For PbBiClO2 (Cmcm), we search for the shear strain between [010] and [001] that gives a mean nearest-neighbour distance of 2.498 Å within 0.001 Å. The runs use PBE in Quantum ESPRESSO. Calculations are available only at 0, +2.25, +4.5 and +6.75 %.

The first run, at 0 %, gives 2.508 Å.

The search began at an end of the available settings. That result exceeds the target. The next candidate is +2.25 %, on the only side left. It yields 2.498 Å. The target is reached within the tolerance. In total, two runs were made.